For ZrSi (Cmcm), the thickness of a film with (110) faces is sought that brings the density of states near the Fermi level to 0.708 states/eV per atom, within 0.020 states/eV per atom, using PBEsol calculations in Quantum ESPRESSO 7.5. The accessible settings are limited to 3.5, 7, 10.5 and 13.9 Å.

The first run, at 13.9 Å, gives 0.626 states/eV per atom. Starting from an end of the range gave a value that was too low. All remaining settings lie on one side, and 10.5 Å is next. The result is 0.708 states/eV per atom. That result meets the target of 0.708 states/eV per atom within the tolerance. The search stops after two runs.